This entry searches for the strain along [0001] under uniaxial stress at which the mean nearest-neighbour distance of AlGaInP3 (P3m1) is 2.3895 Å, allowing 0.0010 Å. PBEsol calculations in Quantum ESPRESSO 7.5 supply the values. For reference, the settings that can be run are 0, +0.8, +1.6 and +2.4 %. Values in between cannot be computed directly.

I start at 0 %, which gives 2.3854 Å.

So far the result is too low. It is known that stretching a crystal usually moves its atoms apart. That points to +1.6 % as the next setting, and it gives 2.3996 Å.

The straight line through the two latest points crosses the target at roughly +0.46 %. At +0.8 %, the nearest setting, the value is 2.3926 Å.

No setting reaches the target of 2.3895 Å within the tolerance. The neighbouring settings 0 % and +0.8 % give results on either side of it, but neither is close enough. The closest is +0.8 %, with 2.3926 Å. A straight line between the two results reaches the target at about +0.46 %.